Identification of a crystal with a specified density of states near the Fermi level among crystals that contain sulfur

The aim is to identify which of 12 crystals that contain sulfur has a density of states near the Fermi level of 0.785 states/eV per atom, within 0.030 states/eV per atom. The density of states near the Fermi level is calculated for one candidate at a time with r2SCAN in GPAW 26.7.0. For each candidate, the volume per atom has been obtained in earlier calculations. These values are listed here.

| candidate | volume per atom (Å³) |
|---|---|
| VS2 (rutile) | 17.453 |
| ZnCu3S4 (P-43m) | 17.872 |
| WS (WC type) | 14.419 |
| CuGeSN (P6_3mc) | 20.402 |
| Au8S (F-43m) | 20.122 |
| NaS (CsCl type) | 19.215 |
| VS (WC type) | 13.263 |
| Na2Mg3P2S (P4/mmm) | 18.988 |
| Ti6FeTeS (P-6) | 15.796 |
| CuS (P6_3mc) | 17.373 |
| Hf2SeS (Imm2) | 18.286 |
| CuHgSeS (P3m1) | 23.034 |

In earlier results for crystals that contain sulfur, the volume per atom and the density of states near the Fermi level mostly move in opposite directions: a larger volume per atom goes with a lower density of states near the Fermi level. This trend is used in selecting the next candidate. A first calculation for ZnCu3S4 gave a density of states near the Fermi level of 0.671 states/eV per atom. Being below the target, the result points to a smaller volume per atom. For CuS (volume per atom 17.373 Å³), the calculation gave 0.801 states/eV per atom. The target of 0.785 states/eV per atom is thereby met within the tolerance, and this crystal is identified as the one sought.